Out of 9 chlorine-doped crystals that contain selenium, we want the one with a substitution energy of -0.623 eV within 0.020 eV. The substitution energy comes from MACE-MPA-0+D3(BJ) calculations in MACE, done candidate by candidate.

From earlier calculations we already know the distance to the site's neighbours of every candidate. Here they are:

```
candidate,crystal structure,defect,mean distance to neighbours (Å)
Mo2Se3S,P3m1,"Cl-doped, cell of 24 atoms",2.530
BiSbTe2Se,R3m,"Cl-doped, cell of 30 atoms",2.974
Mo2TeSe3,P-6m2,"Cl-doped, cell of 36 atoms",2.518
SnSeS,P3m1,"Cl-doped, cell of 27 atoms",2.783
HgSe,P3_221,"Cl-doped, cell of 24 atoms",2.751
Ga2Se3,I4_1md,"Cl-doped, cell of 40 atoms",2.545
ZrHf3Se3S5,Pm,"Cl-doped, cell of 24 atoms",2.643
HfSe2,CdI2 type,"Cl-doped, cell of 27 atoms",2.683
Sb2TeSe,P3m1,"Cl-doped, cell of 36 atoms",2.964
```

A useful guide for chlorine-doped crystals that contain selenium: in earlier results, a larger distance to the site's neighbours mostly came with a lower substitution energy. We choose candidates with this in mind.

First up is Cl-doped BiSbTe2Se, with a result of -0.669 eV. To bring the value up we choose a smaller distance to the site's neighbours: Cl-doped SnSeS has 2.783 Å and gives -0.702 eV. The result for Cl-doped SnSeS moved away from the target, against the rule of thumb, so the distance to the site's neighbours is not all that counts. We carry on with the search. Since we fell short, we look for a smaller distance to the site's neighbours. Cl-doped HfSe2, at 2.683 Å, gives -0.989 eV. The value for Cl-doped HfSe2 moved the wrong way, which shows that the distance to the site's neighbours is not the whole story. We keep going. Since we fell short, we look for a smaller distance to the site's neighbours. Cl-doped Mo2TeSe3, at 2.518 Å, gives -0.634 eV. This is within the tolerance, so the search ends with this crystal after four runs.